**Finding the pressure that gives YZn (CsCl type) a target longitudinal speed of sound**

The task is to find the pressure that gives YZn (CsCl type) a longitudinal speed of sound of 4.408 km/s, to within 0.006 km/s. The runs use PBEsol in VASP 6.6.1. Calculations are available only at the following settings: 0, 0.5, 1 and 2 GPa.

Starting at 0 GPa, the run gives 4.360 km/s. Starting at an extreme setting gave a value below the target. The remaining candidates therefore all lie on one side, and 0.5 GPa is tried next. The result is 4.391 km/s. From the last two runs, a linear estimate gives about 0.77 GPa. The closest available setting, 1 GPa, yields 4.422 km/s. Neither 0.5 GPa nor 1 GPa gives a result within the tolerance, although the target of 4.408 km/s falls between them and no setting lies in between. Of the two, 1 GPa comes closer, with 4.422 km/s. A straight line through both results meets the target at roughly 0.77 GPa.